## Selection of crystals that contain cadmium by density

Among 12 crystals that contain cadmium, one is sought whose density lies within 0.10 g/cm³ of 5.03 g/cm³. Candidates are calculated one after the other, using revTPSS in VASP 6.6.1.

For all candidates, the mean atomic mass is known in advance. It is listed here.

| candidate | structure | mean atomic mass (u) |
|---|---|---|
| VCd2SbAs4 | Pmm2 | 87 |
| CdCuSnO3 | Pmm2 | 57 |
| BeCd4Te3Se2 | Cm | 100 |
| MgCdTe2 | P3m1 | 98 |
| CdBi2 | P6/mmm | 177 |
| CdPbTeSe | P3m1 | 132 |
| ScCdAg2 | Heusler | 93 |
| MgZn2CdO4 | Amm2 | 41 |
| CdCN2 | R-3m | 38 |
| CdPbSeS | R3m | 108 |
| Cd2TeSe | P3m1 | 108 |
| CsCdI2Cl | Pmmm | 107 |

Within crystals that contain cadmium, the density is mostly higher where the mean atomic mass is higher. Earlier results show this trend. It guides which candidate comes next. Starting with CdPbSeS gives 7.31 g/cm³. The result is above the target. The next candidate should have a lower mean atomic mass. CdCuSnO3, at 57 u, gives 5.33 g/cm³. A linear estimate from the last two results gives a mean atomic mass of about 49 u. The closest remaining candidate is MgZn2CdO4, at 41 u. The result is 5.04 g/cm³. The search ends with this crystal, after three runs. Its result is within the tolerance.